## Selection from crystals that contain aluminium by effective hole mass

Which of 12 crystals that contain aluminium has an effective hole mass of 2.06 mₑ, within 0.07 mₑ? The effective hole mass is calculated with rVV10 in VASP, one candidate at a time.

For each candidate, the minimum direct gap from previous calculations is given in the table below.

```
candidate   structure  minimum direct gap (eV)
Zn2Al2Se5       P-3m1                      0.5
AlGaBN3         P-3m1                      1.4
AlGaIn2O6       P-6m2                      1.7
Al4TeSeS2        P3m1                      0.9
Sc2AlN3            R3                      2.4
Al2GaIn2N5        R3m                      0.6
Al2PN           P-6m2                      0.9
Al2Se5           C2/m                      1.4
AlGa3P4            Cm                      1.5
ScAl2In2N5        R3m                      0.9
ScAl3N4         P-43m                      3.7
YAl3N4          P-43m                      3.0
```

Earlier results for crystals that contain aluminium show that a larger minimum direct gap mostly comes with a larger effective hole mass. This trend guides the choice of candidates.

The first candidate is Al2Se5, with a calculated effective hole mass of 0.81 mₑ. Since the value falls short of the target, a crystal with a larger minimum direct gap is chosen next. This is YAl3N4, at 3.0 eV, which gives 1.56 mₑ. With the result too low, the search turns to a larger minimum direct gap. ScAl3N4, with 3.7 eV, gives 2.12 mₑ. The search ends here, since this crystal meets the target within the tolerance.